Task: among 13 crystals that contain mercury, find one with a bulk modulus of 42 GPa, within 1 GPa. Each candidate is calculated in turn with PET-OMat-S in UPET 0.3.1.

We already have the mean nearest-neighbour distance of each candidate from earlier calculations. They are listed below.

| candidate | mean nearest-neighbour distance (Å) |
|---|---|
| Na4Li8Hg3Pb (Pm-3m) | 3.00 |
| Cu4Hg2GeSnS8 (Amm2) | 2.35 |
| Zn3HgSe2S2 (Cm) | 2.44 |
| MgHgTeSe (P3m1) | 2.72 |
| CdHgSeS (P3m1) | 2.62 |
| NaAlHg2S4 (I-42m) | 2.41 |
| Hg2SeS (P3m1) | 2.63 |
| HgPSe2 (R-3m) | 2.74 |
| RbNdMgHg (F-43m) | 3.51 |
| Hg2GeSnAs4 (I-4) | 2.57 |
| Zn2HgTe2Se (I-4m2) | 2.64 |
| MgHgTe2 (I-42d) | 2.84 |
| Hg2TeS (P-4m2) | 2.70 |

Among crystals that contain mercury, earlier results link mean nearest-neighbour distance and bulk modulus. A larger mean nearest-neighbour distance mostly means a lower bulk modulus. We pick candidates on that basis. The first candidate is MgHgTeSe. Its bulk modulus comes out as 37 GPa. Below the target. The next candidate, CdHgSeS, has a smaller mean nearest-neighbour distance of 2.62 Å. It gives 47 GPa. Draw a straight line through the last two results. It meets the target at a mean nearest-neighbour distance of about 2.67 Å. So we try Zn2HgTe2Se, whose mean nearest-neighbour distance is 2.64 Å. It gives 42 GPa. This crystal fits. The search stops here.